The minimum direct gap of MgO (rock salt) depends on the thickness of a film with (110) faces. Runs with PBEsol in VASP are used to find where it comes to 2.084 eV, within 0.020 eV. Runs can only be done at 4.5, 7.4, 10.4 and 13.4 Å. Nothing in between is available.

The search begins at 13.4 Å, with a result of 2.151 eV. With the first run at an extreme setting giving too high a value, there was only one way to go, and 7.4 Å was run next, giving 1.924 eV. With the target bracketed by 7.4 Å and 13.4 Å, the next setting is 10.4 Å. The result is 2.092 eV. This meets the tolerance, which ends the search after three runs.

All runs from this section appear below in the order of calculation.

| thickness (Å) | minimum direct gap (eV) |
|---|---|
| 13.4 | 2.151 |
| 7.4 | 1.924 |
| 10.4 | 2.092 |